**Screening crystals that contain palladium for a specified density**

Exercise: which of 15 crystals that contain palladium has a density of 5.137 g/cm³, within 0.300 g/cm³? The density is calculated with PBE in VASP, one candidate at a time.

The mean atomic mass of each candidate is already known:

```
candidate,structure,mean atomic mass (u)
LiY3Zn2Pd2,R-3m,77.16
Li2Pd4BiAsO8,P4mm,53.22
GaCu2Ag3Pd2,Pmmm,91.66
PdWSi,I4mm,106.12
LiMgAuPd,F-43m,83.66
PdPtSi2,Cc,89.42
TiPdPt2,P4mm,136.11
FePd3,Pmmn,93.78
PdRuSiGe,Pmn2_1,77.05
Ni2PdRuGe4,Pm,76.92
MnFePdPt,P4mm,103.07
NiPdSi4,P4/mmm,46.24
Co2AgPd,P-6m2,83.04
In4Ni6AgPd,Pmm2,85.48
ScFePd,Imma,69.07
```

Earlier results for crystals that contain palladium show mean atomic mass and density mostly rising together: a higher mean atomic mass, a higher density. The next candidate is chosen accordingly. We start with MnFePdPt: 11.625 g/cm³. This is too high, so a crystal with a lower mean atomic mass comes next: NiPdSi4, with a mean atomic mass of 46.24 u. It gives 5.157 g/cm³. This is the crystal sought, found after two runs.